Searching crystals that contain platinum for a given mean nearest-neighbour distance

The workflow calculates the mean nearest-neighbour distance of 12 crystals that contain platinum, one at a time. It stops when a result lies within 0.0040 Å of 2.5046 Å. The calculations use EAM in LAMMPS. The following table lists the mean atomic mass of the candidates, which is already known.

| candidate | structure | mean atomic mass (u) |
|---|---|---|
| Cu3AgPt | R3m | 98.7 |
| FeCoNi8PdPt | Pm | 73.8 |
| NiCuAgPt | Pmmm | 106.3 |
| CoNi2Pt3 | P2/m | 126.9 |
| Co3NiCu5Pt | P4mm | 74.8 |
| Cu3Pt2 | I4/mmm | 116.2 |
| Fe3CoNiPt | Amm2 | 80.0 |
| CoPd2Pt | Cm | 116.7 |
| CoCu2Pt2 | R3m | 115.2 |
| Fe3Ni4Pt | I4/mmm | 74.7 |
| Co2Cu4Pt | R3m | 81.0 |
| FeNiPdPt | Pmmm | 104.0 |

The choice of candidates is guided by earlier results for crystals that contain platinum. In these, the mean nearest-neighbour distance is mostly larger when the mean atomic mass is higher.

1. Candidate one is Cu3AgPt. It yields 2.6006 Å.
2. The result lies above the target. The search moves to a lower mean atomic mass. The next candidate is FeCoNi8PdPt, with 73.8 u. It yields 2.4726 Å.
3. From the two latest results, a linear estimate puts the target at a mean atomic mass of 80.0 u. The next candidate is Fe3CoNiPt, whose mean atomic mass is 80.0 u. The calculation gives 2.5046 Å.

The target of 2.5046 Å is met by Fe3CoNiPt, with 2.5046 Å.